The search here runs through 12 crystals that contain tin, looking for an elastic constant C33 of 150.8 GPa within 7.0 GPa. Each candidate is calculated in turn with LDA, using SIESTA.

As a starting point, here is the volume per atom of each candidate from earlier calculations.

```json
[
  {"candidate": "CdSnO3 (R32)", "volume per atom (Å³)": 12.64},
  {"candidate": "ZnCdSn2O4 (P4/mmm)", "volume per atom (Å³)": 13.43},
  {"candidate": "Sn3Te2Se (P-3m1)", "volume per atom (Å³)": 29.38},
  {"candidate": "AuSn (NiAs type)", "volume per atom (Å³)": 22.22},
  {"candidate": "LiSnPb (P6_3/mmc)", "volume per atom (Å³)": 25.06},
  {"candidate": "SnS (WC type)", "volume per atom (Å³)": 23.17},
  {"candidate": "SiSnC2 (R3m)", "volume per atom (Å³)": 12.96},
  {"candidate": "Cd2Sn2Se3S (R3m)", "volume per atom (Å³)": 23.52},
  {"candidate": "PbSnS2 (R-3m)", "volume per atom (Å³)": 24.47},
  {"candidate": "PtSnS4 (P-3m1)", "volume per atom (Å³)": 19.07},
  {"candidate": "SnPbTe2 (R-3m)", "volume per atom (Å³)": 31.88},
  {"candidate": "ZnSnO3 (R32)", "volume per atom (Å³)": 11.19}
]
```

Previous results offer a hint for crystals that contain tin: where the volume per atom is larger, the elastic constant C33 is mostly lower.

First up is ZnSnO3, with a result of 254.2 GPa. Since the value is above the target, PtSnS4 follows, its volume per atom of 19.07 Å³ being larger. It returns 44.1 GPa. A straight line through the last two results puts the target at a volume per atom of about 15.07 Å³. Of the candidates left, ZnCdSn2O4 comes nearest (13.43 Å³), and it gives 219.0 GPa. After three runs, the search ends without a match. Judging by the results so far and the rule that steered the search, the crystal being sought should have a volume per atom between 13.43 Å³ and 19.07 Å³, yet none of the untried candidates falls in that range. The nearest result came from ZnCdSn2O4, at 219.0 GPa.